For ZnSiN2 (P-6m2), the pressure is sought at which the Fermi velocity comes to 5.26 ×10⁵ m/s (within 0.02 ×10⁵ m/s). The runs use PBE+D3(BJ) in CP2K. Only the settings 0, 3, 6 and 12 GPa are available for runs.

The search starts at 0 GPa, which gives 5.11 ×10⁵ m/s.

Since the first run sat at one end of the range and came out too low, only the settings on the opposite side are left. 3 GPa is next and gives 5.25 ×10⁵ m/s. This lies within the tolerance of the target, so no further run is needed. Total: two runs.